Calculations with PET-OMAD-S in UPET were run on one candidate at a time to find which of 11 crystals of three elements had a Debye temperature of 262.1 K, within 7.0 K. The following values of volume per atom, one per candidate, came from earlier calculations.

| candidate | structure | volume per atom (Å³) |
|---|---|---|
| GaInTe2 | P4/mmm | 26.86 |
| AuPdSn | I4/mmm | 18.44 |
| Ti4Fe3Re | Im-3m | 13.08 |
| CuBSe2 | P3m1 | 17.13 |
| HgZnTe2 | P-4m2 | 31.16 |
| In2AsP | Ima2 | 26.78 |
| BiPO4 | I4_1/a | 11.71 |
| InPd2Bi | Pmn2_1 | 19.42 |
| NbAlCu2 | Heusler | 13.78 |
| Ba4TeSe3 | Pm-3m | 37.11 |
| TiVMo | Imma | 15.46 |

For crystals of three elements, earlier results indicated that Debye temperature mostly fell as volume per atom rose, with a larger volume per atom giving a lower Debye temperature. Candidates were chosen accordingly.

Starting with InPd2Bi, the result was 197.4 K. Being too low, the value called for a crystal with a smaller volume per atom. Ti4Fe3Re, at 13.08 Å³, was chosen and gave 445.3 K. The last two results, joined by a straight line, suggested a volume per atom of about 17.77 Å³. The next run was therefore for CuBSe2, at 17.13 Å³, and gave 266.9 K. This crystal was within the tolerance of the target, and the search ended after three runs.